For RuMo (WC type) I look for the biaxial strain in the (0001) plane that brings the Fermi velocity to 5.14 ×10⁵ m/s, give or take 0.03 ×10⁵ m/s, using PBE in Elk 10.4.9. The geometries come from an earlier relaxation with PBEsol. I can only run the calculations at -0.8, 0, +0.8 and +1.6 %.

The first setting I try is −0.8 %. Result: 5.35 ×10⁵ m/s.

Result of the first run too high, and that run used the extreme setting at its end of the range. So I can only move one way. 0 % gives 5.12 ×10⁵ m/s. Close enough to 5.14 ×10⁵ m/s. I stop the search after two runs.